**Which of the crystals that contain nitrogen has the wanted elastic constant C33**

We look for a crystal with an elastic constant C33 of 382 GPa, allowing 9 GPa, among 13 crystals that contain nitrogen. One candidate at a time is calculated with PET-MAD-S 1.6 in UPET 0.3.1.

The following table collects the formation energy of the candidates from earlier calculations.

| candidate | formation energy (eV/atom) |
|---|---|
| CuAsN2 (I-42d) | 0.366 |
| Hf2VN3 (P-3m1) | -1.685 |
| ZrTi2Ta2N5 (R3m) | -1.581 |
| Al4PN3 (P3m1) | -1.182 |
| Al6PN5 (P3m1) | -1.336 |
| Y2Sc3N5 (I4/mmm) | -2.057 |
| ScAlIn4As4N2 (P3m1) | -0.374 |
| Zr2TiN (P6_3/mmc) | -0.922 |
| ZnCd2N2 (I4/mmm) | 0.292 |
| Ti2SiN (P6_3/mmc) | -1.331 |
| Ti5C2N3 (R-3m) | -1.656 |
| VWCN (R3m) | -0.427 |
| YSc3GaN5 (R3m) | -1.728 |

To choose among the candidates, we use what earlier results for crystals that contain nitrogen show: a higher formation energy mostly comes with a lower elastic constant C33.

The search starts with Zr2TiN, which gives 217 GPa. The value is too low. A lower formation energy should help, so YSc3GaN5 (-1.728 eV/atom) is next. Its result is 398 GPa. A linear estimate through the last two results gives a formation energy of about -1.657 eV/atom. Next is Ti5C2N3, with -1.656 eV/atom, the closest among the remaining candidates. The result is 452 GPa. The rule of thumb fails for Ti5C2N3, whose result lies further from the target. Something besides the formation energy plays a part, and the search continues. Since the result lies above the target, we turn to a crystal with a higher formation energy. This is Al4PN3, at -1.182 eV/atom, and it gives 313 GPa. A straight line through the last two results puts the target at a formation energy of about -1.417 eV/atom. Of the candidates left, Al6PN5 comes nearest (-1.336 eV/atom), and it gives 328 GPa. That is too low, so the next candidate has a lower formation energy: ZrTi2Ta2N5, with -1.581 eV/atom. It gives 378 GPa. This is close enough to 382 GPa, so this crystal is the answer to the search.